Which strain along [001] under uniaxial stress brings the minimum direct gap of HfPbO3 (P4mm) to 2.960 eV, give or take 0.010 eV? The answer comes from rSCAN calculations in VASP. All structures were first relaxed with PBEsol, and these relaxed structures were used here. No values are stored for settings other than -1.6, -0.8, 0, +0.8 and +1.6 %.

A first calculation at +0.8 % yields 3.148 eV. One run cannot show the direction, and this one came out too high. The next run, at 0 %, gives 3.087 eV. A linear estimate from the previous two runs gives about −1.67 %. Next comes −1.6 %, the nearest available setting, with 2.959 eV. Since this lies within the tolerance of the target, no further runs are needed.